The question here is at which strain along [1-100] under uniaxial stress the uniaxial stress of GaIn3Se4 (P3m1) reaches -0.6 GPa, within 0.1 GPa. We answer it with calculations using MACE-MPA-0+D3(BJ) in MACE 0.3.16. Calculations are available only at the following settings: -2, -1, +1 and +2 %.

We start at +2 %, which gives 1.2 GPa. At this point the result is too high. It is known that more stretching needs more tensile stress. The search therefore continues with +1 %, and the value becomes 0.6 GPa. A linear estimate from the last two runs puts the target near -1.0 %. We use the closest available setting, -1 %, and get -0.6 GPa. With -0.6 GPa at -1 %, the target of -0.6 GPa is met, after three runs.